Determination of the biaxial strain in the (001) plane required for a target mean nearest-neighbour distance in HfTi3Si4 (Pm)

The biaxial strain in the (001) plane at which the mean nearest-neighbour distance of HfTi3Si4 (Pm) reaches 2.53 Å, within 0.01 Å, was determined from PET-MAD-S 1.6 calculations performed with UPET. No runs are possible at settings other than -1.5, 0, +1.5 and +3 %.

At 0 %, a value of 2.49 Å was obtained. The value obtained so far was too low. Since stretching a crystal usually moves its atoms apart, the search moved to +3 %, which gave 2.53 Å. This result agrees with the target within the tolerance, so that no further runs were required.